Calculations with PET-MAD-S 1.6 in UPET are used to find the biaxial strain in the (001) plane at which the density of ZrO2 (Pca2_1) comes to 5.92 g/cm³, to within 0.02 g/cm³. Calculations are available only at -2, -1, 0, +1 and +2 %.

The first run, at 0 %, gives 6.00 g/cm³. Because stretching a crystal usually lowers its density, a value that is too high points to +1 % as the next setting. This run gives 5.92 g/cm³. This lies within the tolerance, and no further runs are required.